SrNiTeO (Cmcm): lattice parameter a against pressure

Which pressure brings the lattice parameter a of SrNiTeO (Cmcm) to 4.28 Å? We accept results within 0.01 Å. Each run is done with the unnamed code at the PBEsol level. Runs are only possible at 0, 2, 4 and 6 GPa.

Run 1 is at 0 GPa and gives 4.45 Å. The last result is too high. The relevant physics is that pressure usually shortens the lattice parameters. 4 GPa lies on the side this suggests. Its result is 4.32 Å. A straight line through the last two runs reaches the target at about 5.2 GPa. The nearest available setting is 6 GPa, which gives 4.28 Å. This value is close enough to the target of 4.28 Å. The search took three runs.